# Finding the strain along [100] under uniaxial stress at which Ga2TeS2 (I4_1md) reaches a target transverse strain

The aim here is to find the strain along [100] under uniaxial stress at which the transverse strain of Ga2TeS2 (I4_1md) equals -0.572 % to within 0.060 %. The calculations use r2SCAN as implemented in the unnamed code. Calculations are available only at -3, -1.5, +1.5 and +3 %.

The first run, at +1.5 %, gives -0.271 %. So far the value is too high. It is known that a crystal that is stretched in one direction usually shrinks across it. The next run accordingly used +3 % and obtained -0.535 %. With this result inside the tolerance, the search is complete.